This search goes through 13 films that contain silicon to find one with an ionisation energy of 5.8 eV within 0.1 eV. The calculations use PBE in VASP, one crystal at a time. The table below gives the band gap of the candidates, as obtained in earlier calculations.

| candidate | crystal structure | film | band gap (eV) |
|---|---|---|---|
| SiGe5(11-20) | P3m1 | 8.1 Å, H-capped | 1.03 |
| Si2P2O(010) | Cmc2_1 | 6.4 Å | 1.06 |
| Y2Si3N4O3(100) | P-42_1m | 11.5 Å | 1.64 |
| SiGeO4(010) | Cc | 13.3 Å | 1.33 |
| Si3Pb2C5(100) | C2 | 3.7 Å | 0.37 |
| MgSiO3(001) | C2/m | 11.1 Å | 2.55 |
| SiGe3(11-20) | P3m1 | 8.0 Å, H-capped | 1.39 |
| Si2N2O(110) | Cmc2_1 | 14.2 Å | 3.65 |
| CdSiAs2(11-20) | R3m | 4.2 Å | 1.04 |
| SiS2(110) | I-42d | 11.4 Å | 2.47 |
| SiGe(10-10) | wurtzite | 10.3 Å, H-capped | 0.86 |
| TaSi2BiO8(100) | I-4m2 | 6.9 Å | 2.72 |
| Si6GeC(11-20) | P3m1 | 3.7 Å | 0.76 |

The choice of candidates is guided by earlier results for films that contain silicon, in which a larger band gap mostly came with a higher ionisation energy.

The search begins with SiGe5(11-20). Its calculated ionisation energy is 4.5 eV.

Since the value is too low, the next candidate is SiS2(110), with a larger band gap of 2.47 eV. Its result is 6.8 eV.

A straight line through the last two results places the target at a band gap of about 1.84 eV. The closest remaining candidate is Y2Si3N4O3(100) (1.64 eV), which gives 4.5 eV.

According to the search rule and the results of the three runs made so far, the wanted band gap lies between 1.64 eV and 2.47 eV. None of the crystals not yet tried lies in that range. The search therefore ends without a match, the closest result being that of SiS2(110) at 6.8 eV.